We search 8 crystals of space group R-3m that contain nitrogen for a density of states near the Fermi level of 0.32 states/eV per atom, within 0.01 states/eV per atom. One candidate is calculated at a time, with PW91 in SIESTA. Earlier calculations provide the volume per atom for all candidates, as listed here.

```
candidate  volume per atom (Å³)
TiNbN2                   10.275
ZrMoN2                   11.190
NbMoN2                   10.590
In2TeN                   21.500
In2SeN                   19.141
HfNbN2                   11.360
ZrHfN2                   11.997
In2SN                    17.780
```

Among crystals of space group R-3m that contain nitrogen, a larger volume per atom mostly goes with a lower density of states near the Fermi level. Earlier results show this, and the search uses it.

Candidate 1 is TiNbN2, with a result of 0.43 states/eV per atom. Too high. We pick a candidate with a larger volume per atom, ZrHfN2 (11.997 Å³). The result is 0.32 states/eV per atom. The search is complete. This is the crystal it was looking for.